The aim here is to find the pressure at which the change in volume per atom of ZrO2 (fluorite) reaches −2.831 %, within 0.200 %. This is done with calculations using PBEsol in ABINIT 10.8.3. It should be kept in mind that runs are possible only at 4, 8, 12 and 16 GPa.

The search starts at 16 GPa, where the result is −5.437 %. Since the first result was too low and it came from the setting at the very end of the range, the search had to move in the only direction left. This led to 12 GPa, which gave −4.217 %. Following a straight line through the last two points, the target should be reached at about 7.5 GPa. At 8 GPa, the closest setting available, the result is −2.915 %. This result is close enough to the target of −2.831 %, and the search stops after three runs.